This section determines, by calculation with r2SCAN in the unnamed code, the strain along [100] under uniaxial stress that gives Y6AlInN8 (C2/m) a mean nearest-neighbour distance of 2.3332 Å to within 0.0008 Å. At settings other than -0.75, 0, +0.75 and +1.5 %, no runs could be done.

The calculation at 0 % serves as a starting point and gives 2.3383 Å.

It is known that stretching a crystal usually moves its atoms apart. With the current value too high, the search therefore moves to -0.75 %, where the result is 2.3335 Å.

Since this value satisfies the tolerance, the search terminates after two runs.